This report tracks a search among 12 films that contain beryllium for an ionisation energy of 4.0 eV within 0.1 eV, using PBEsol in GPAW, one candidate per run. Known mean nearest-neighbour distance of the candidates, from earlier calculations:

| candidate | crystal structure | film | mean nearest-neighbour distance (Å) |
|---|---|---|---|
| Zn2BeS3(11-20) | P3m1 | 5.5 Å | 2.16 |
| Be3Si3SbP5(11-20) | – | 11 Å, Sb at the surface | 2.17 |
| Be3Si3AsP5(11-20) | – | 11 Å, As at the surface | 2.16 |
| BeGeAsP(11-20) | R3m | 3.8 Å | 2.19 |
| BeSiP2(11-20) | – | 11 Å, P at the surface | 2.15 |
| ZnBeTeS(010) | Cm | 3.9 Å | 2.17 |
| BeS(10-10) | wurtzite | 17.7 Å | 2.07 |
| Zn3BeSeS3(11-20) | P3m1 | 3.7 Å | 2.17 |
| BeGeAs2(11-20) | R3m | 7.6 Å | 2.27 |
| K2Be2AsP(11-20) | P-6m2 | 5.7 Å | 2.42 |
| NaBeAs(11-20) | P6_3/mmc | 3.8 Å | 2.31 |
| BeSe(110) | zinc blende | 3.6 Å | 2.13 |

Earlier results for films that contain beryllium show that those with a larger mean nearest-neighbour distance mostly have a lower ionisation energy. This guides the choice. Run 1, BeGeAs2(11-20): 5.0 eV. Since the value is too high, we pick K2Be2AsP(11-20), whose mean nearest-neighbour distance is larger at 2.42 Å. The result is 4.0 eV. That matches the target of 4.0 eV, so this crystal is the one sought. The search ends after two runs.